Calculations with PBEsol in VASP serve to determine the pressure at which TiNb3O8 (Immm) reaches a lattice parameter c of 6.8297 Å, within 0.0070 Å. Calculations can be carried out only at the following settings: 0, 4, 8 and 16 GPa.

The search starts at 0 GPa, which gives 6.8470 Å.

Physically, pressure usually shortens the lattice parameters. The value so far being too high, the next run uses 4 GPa and produces 6.8104 Å.

No setting meets the tolerance. The target of 6.8297 Å lies between the results for 0 GPa and 4 GPa, which are neighbouring settings, but neither result is close enough. The closest is 0 GPa, with 6.8470 Å. A straight line between the two results reaches the target at about 1.9 GPa.